Calculations with PBE in VASP are used to find the pressure at which the band gap of Ga4GeO8 (C2/m) equals 2.09 eV to within 0.04 eV. The search is confined to 0, 3, 6 and 12 GPa, since runs are possible at these settings only.

Starting at 0 GPa, the result is 1.98 eV.
Setting 6 GPa was chosen next. The first run, at the end of the available range, had given a value below the target, which leaves only settings on one side. The run with 6 GPa gives 2.33 eV.
A straight line through the two latest points meets the target near 1.9 GPa, so 3 GPa is chosen. Result: 2.16 eV.
No available setting meets the target. Settings 0 GPa and 3 GPa are adjacent and bracket 2.09 eV, yet both miss it by more than the tolerance. Closest result: 3 GPa, with 2.16 eV. A straight line between the two results crosses the target near 1.8 GPa.